The aim here is to find the biaxial strain in the (100) plane at which RbRu2Ge2 (Fddd) has a volume per atom of 22.57 Å³, give or take 0.03 Å³. Each run uses PBE in GPAW 26.7.0. The available settings are limited to -2, -1, 0, +1 and +2 %.

First up is +1 %, giving 22.41 Å³. The value so far is too low. Since stretching a crystal usually gives it more volume, the next run uses +2 %, which gives 22.56 Å³. That falls within tolerance, which finishes the search in two runs.